# Searching crystals that contain indium for a wanted value of band gap

We searched among 12 crystals that contain indium for one with a band gap of 0.377 eV, within 0.040 eV, calculating the band gap of one candidate at a time with B3PW91 in VASP. The structures used here had first been relaxed with a different method, r2SCAN. The table below listed the candidates with their mean atomic mass, which was known before the search began.

```
candidate,mean atomic mass (u)
In3As2N (Cmc2_1),84.7
AlIn4P5 (I-4m2),64.1
GaIn5Sb6 (P3m1),114.5
ZnInNO (Pmc2_1),52.6
AlIn4Sb5 (I-4m2),109.5
In2AsP (I-42d),83.9
GaIn5As6 (P3m1),91.1
InAs (wurtzite),94.9
In2CuAsTe2 (I-4m2),103.9
In2CuAsSe2 (I-4m2),87.7
GaIn5P6 (P3m1),69.1
InN (wurtzite),64.4
```

The choice was guided by earlier results for crystals that contain indium: among them, a higher mean atomic mass mostly came with a smaller band gap.

The first candidate was GaIn5As6, whose band gap came out as 0.618 eV.

The last value exceeded the target, so In2CuAsTe2, with its higher mean atomic mass of 103.9 u, was calculated next, giving 0.766 eV.

The rule of thumb failed for In2CuAsTe2, whose result moved away from the target. Since mean atomic mass evidently did not settle the matter alone, we carried on. Being too high, the result led to the choice of GaIn5Sb6, a crystal with a higher mean atomic mass of 114.5 u, which yielded 0.372 eV.

This crystal met the target within the tolerance, and the search ended after three runs.